## Searching films that contain silicon for the desired minimum direct gap

The aim here is to find which of 15 films that contain silicon has a minimum direct gap of 2.8 eV within 0.1 eV, calculating the minimum direct gap with PBEsol in VASP for one candidate at a time. For each candidate, the mean nearest-neighbour distance is already known from previous calculations and is shown below.

| candidate | crystal structure | film | mean nearest-neighbour distance (Å) |
|---|---|---|---|
| HfSi2C3(110) | Cmc2_1 | 5.0 Å | 1.876 |
| TiSiC2(11-20) | P3m1 | 6.5 Å | 1.866 |
| Li2SiO3(110) | Cmc2_1 | 4.7 Å | 1.692 |
| MgSiAs2(110) | I-42d | 6.3 Å | 2.388 |
| Mg5Si5Sb2As8(11-20) | – | 10 Å, Sb at the surface | 2.400 |
| Zn2Si2Sb2AsP(11-20) | – | 8 Å, P at the surface | 2.361 |
| MgSiN2(110) | I-42d | 9.8 Å | 1.799 |
| ZnSiN2(11-20) | P3m1 | 9.1 Å | 1.764 |
| Mg2Si2SeO5(100) | – | 12 Å, Se at the surface | 1.765 |
| Al2SiGeO7(010) | Cm | 3.9 Å | 1.756 |
| GaSiO3(10-11) | P-31m | 10.1 Å | 1.767 |
| Si3PbC4(11-20) | P3m1 | 6.5 Å | 1.819 |
| Li4SiGeO6(010) | Cm | 9.5 Å | 1.745 |
| SnSiO4(010) | Pc | 5.3 Å | 1.691 |
| TiSiO4(010) | Cmmm | 6.3 Å | 1.785 |

For films that contain silicon, previous results indicate that the minimum direct gap is mostly smaller when the mean nearest-neighbour distance is larger, and the search made use of this. Mg5Si5Sb2As8(11-20) is taken first, and its minimum direct gap comes to 0.3 eV. Since the result lies below the target, the next candidate has a smaller mean nearest-neighbour distance. It is TiSiC2(11-20), at 1.866 Å, and it gives 0.8 eV. Being too low, the result leads to SnSiO4(010), a candidate with a smaller mean nearest-neighbour distance of 1.691 Å. Its calculation gives 2.8 eV. This is the crystal that was sought, and the search ends here.